In this example we want to find the share of Mo replaced by W at which the band gap of MoPBr (single layer) comes to 0.319 eV, within 0.005 eV. We answer this with calculations using PW91 in Quantum ESPRESSO. For these calculations we started from crystal structures that had been relaxed with PBE. Only 0, 25, 75 and 100 % are available as settings for the runs, and any answer must be chosen from among them.

A first run at 100 % gives us 0.333 eV. Since the first run sat at the edge of the available settings and its value was too high, all remaining candidates lie on one side. Of these, 25 % comes next, and it gives 0.264 eV. Using a straight line through the last two points, we estimate that the target lies at about 85 %. The run at 75 %, the nearest available setting, yields 0.320 eV. That result is close enough to the target, 0.319 eV, and the search ends after three runs.